We want to find, among 9 films that contain aluminium, a crystal with a band gap of 1.18 eV, allowing 0.05 eV either way. The band gap is calculated one candidate after another with PBEsol in Quantum ESPRESSO.

The mean nearest-neighbour distance of every candidate is already known from earlier calculations, and the values are collected in the following table.

```
candidate,crystal structure,film,mean nearest-neighbour distance (Å)
AlP(110),zinc blende,5.8 Å,2.34
SrAl2(11-20),P6/mmm,9.3 Å,2.89
Al3Sb2P(110),Cmc2_1,12.5 Å,2.45
BaAl2In2(010),Imm2,9.5 Å,2.91
AlIn2As3(11-20),P3m1,6.3 Å,2.54
Al5Ni2IrRu2(110),P4mm,4.2 Å,2.50
Al3GaIn2N6(10-10),–,"9 Å, In at the surface",1.93
AlFeF5(100),Immm,3.6 Å,1.79
AlInAsP(11-20),R3m,4.1 Å,2.40
```

Earlier results for films that contain aluminium show that mean nearest-neighbour distance and band gap mostly move in opposite directions, so that a larger mean nearest-neighbour distance tends to go with a smaller value of band gap. We use this to guide the choice among the candidates.

The first candidate is AlInAsP(11-20), and its band gap comes out as 1.85 eV. We are above the target and therefore move to a larger mean nearest-neighbour distance. For SrAl2(11-20), at 2.89 Å, we find 0.00 eV. The straight line through the two latest results meets the target at a mean nearest-neighbour distance of about 2.58 Å. Among the remaining crystals AlIn2As3(11-20), with 2.54 Å, is closest, and its result is 0.38 eV. We are below the target and therefore move to a smaller mean nearest-neighbour distance. For Al3Sb2P(110), at 2.45 Å, we find 1.20 eV. We have therefore found the crystal we were looking for, after four runs in total.